Using PBE in FLEUR, the maximum atomic spin moment of 9 crystals that contain boron is calculated one candidate at a time until one lies within 0.09 μB of 3.28 μB. All calculations start from structures relaxed with PBEsol.

The table below lists the density of states near the Fermi level of each candidate from earlier calculations.

```
candidate         DOS within 0.2 eV of the Fermi level (states/eV per atom)
MnCoNi2B2 (Fmm2)                                                        0.8
NdIr3B2 (P6/mmm)                                                        2.0
Mn4FeNiB4 (C2/m)                                                        0.9
ErCoAuB2 (I-4m2)                                                        3.3
MnCoB2 (P2_1/m)                                                         0.6
Cr3TlB4 (Pmmm)                                                          0.6
MnCo2NiB2 (Cm)                                                          1.0
Mn2AlB2 (Cmmm)                                                          0.5
Fe3NiB2 (Fmm2)                                                          0.7
```

Since earlier results for crystals that contain boron mostly pair a higher density of states near the Fermi level with a larger maximum atomic spin moment, the candidates are chosen accordingly.

Starting with MnCo2NiB2, the result is 1.88 μB. The result falls short of the target. The next candidate therefore has a higher density of states near the Fermi level: NdIr3B2 (2.0 states/eV per atom), which gives 3.30 μB. The crystal matches the target value 3.28 μB within the tolerance, which ends the search.